### Finding the biaxial strain in the (0001) plane that gives SrMgSe2 (R-3m) a chosen density

For SrMgSe2 (R-3m), the question is which biaxial strain in the (0001) plane brings the density to 4.521 g/cm³ within 0.008 g/cm³. Calculations with PBEsol in GPAW 26.7.0 were used to find out. Only a fixed set of settings was available for the calculations, namely -1.5, -0.75, 0, +0.75 and +1.5 %, so the answer has to be one of these.

The first run, at +0.75 %, gives 4.481 g/cm³. It is known that stretching a crystal usually lowers its density. As the result up to this point was too low, this pointed towards -0.75 %, which gave 4.566 g/cm³. A straight line through the last two runs reaches the target at about +0.04 %. The nearest available setting is 0 %, which gives 4.523 g/cm³. This lies close enough to the target of 4.521 g/cm³, and the search was therefore stopped after three runs.